The goal is a maximum zone-centre phonon frequency without LO shift of 262.24 cm⁻¹, with a tolerance of 20.00 cm⁻¹, among 12 crystals of two elements. We work through them one by one with HSE06 calculations in the unnamed plane-wave code. Here's the mean atomic mass of each candidate, known before we start.

<table>
<tr><th>candidate</th><th>structure</th><th>mean atomic mass (u)</th></tr>
<tr><td>In2Cu</td><td>I4/mcm</td><td>97.7</td></tr>
<tr><td>NiN</td><td>zinc blende</td><td>36.4</td></tr>
<tr><td>Pt2Mo</td><td>I4/mmm</td><td>162.0</td></tr>
<tr><td>BP</td><td>wurtzite</td><td>20.9</td></tr>
<tr><td>PtMo</td><td>Pmma</td><td>145.5</td></tr>
<tr><td>Nb5Mo3</td><td>P4/mmm</td><td>94.0</td></tr>
<tr><td>TiSi2</td><td>Cmcm</td><td>34.7</td></tr>
<tr><td>TiSe2</td><td>rutile</td><td>68.6</td></tr>
<tr><td>SnSe2</td><td>I-42d</td><td>92.2</td></tr>
<tr><td>Au3N</td><td>ReO3 type</td><td>151.2</td></tr>
<tr><td>PbS2</td><td>Fd-3m</td><td>90.4</td></tr>
<tr><td>Ta2S5</td><td>Cmmm</td><td>74.6</td></tr>
</table>

Among crystals of two elements, a higher mean atomic mass has mostly gone with a lower maximum zone-centre phonon frequency without LO shift in earlier results, so we can use the mean atomic mass as a guide.

The first candidate is PbS2, which gives 290.00 cm⁻¹. Since that's too high, we look for a higher mean atomic mass. For In2Cu the mean atomic mass is 97.7 u, and the result is 169.17 cm⁻¹. The result is below the target, so we pick a crystal with a lower mean atomic mass, namely SnSe2 at 92.2 u, and get 246.69 cm⁻¹. This result falls within the tolerance, which makes this crystal the one being looked for.